## Looking among films that contain indium for one with a given ionisation energy

The search covers 10 films that contain indium, looking for an ionisation energy of 5.3 eV within 0.1 eV, and each candidate is calculated individually with PBE in Quantum ESPRESSO.

Earlier calculations already give the band gap for every candidate, as listed here:

\begin{tabular}{lrrr}
\hline
candidate & crystal structure & film & band gap (eV) \\
\hline
Al2Ga3InN6(100) & – & 10 Å, In at the surface & 1.468 \\
GaInSb2(11-20) & P3m1 & 9.1 Å & 0.939 \\
Sc2InN3(001) & Immm & 14.5 Å & 0.400 \\
ScInCu2O4(11-20) & P-3m1 & 8.3 Å & 0.471 \\
YInN2(11-20) & R-3m & 6.9 Å & 0.173 \\
AlInAsP(11-20) & R3m & 8.2 Å & 1.362 \\
In2SbP(11-20) & P3m1 & 4.4 Å & 1.639 \\
CsInI2(10-10) & P-3m1 & 13.4 Å & 2.483 \\
Ga2In3As3P2(11-20) & R3m & 8.4 Å & 1.096 \\
In2CS(11-20) & R3m & 5.8 Å & 0.400 \\
\hline
\end{tabular}

The choice of candidates is guided by earlier results for films that contain indium, in which a larger band gap has mostly gone together with a higher ionisation energy.

1. ScInCu2O4(11-20) was calculated first and gives an ionisation energy of 4.4 eV.
2. The value falls short, so the next choice is Al2Ga3InN6(100), whose band gap of 1.468 eV is larger. Its result is 5.5 eV.
3. The last two results, joined by a straight line, suggest a band gap of about 1.287 eV. That makes AlInAsP(11-20) the next choice, with 1.362 eV, and it returns 5.3 eV.

This is the crystal we were looking for, so the search stops here.